Target minimum direct gap for MgZn2O3 (Cm): scan of biaxial strain in the (100) plane

At which biaxial strain in the (100) plane does the minimum direct gap of MgZn2O3 (Cm) reach 1.328 eV within 0.010 eV? Determined by calculations with PBEsol in VASP. Of all settings, only 0, +1.2, +2.4 and +3.6 % can be used for runs.

At +3.6 % the value is 1.167 eV. With the value from the extreme setting too low, the search moves inward to +1.2 %, which gives 1.332 eV. That matches 1.328 eV within tolerance, and the search stops here, after two runs. Interpolating between runs gives about +1.26 % for exactly 1.328 eV.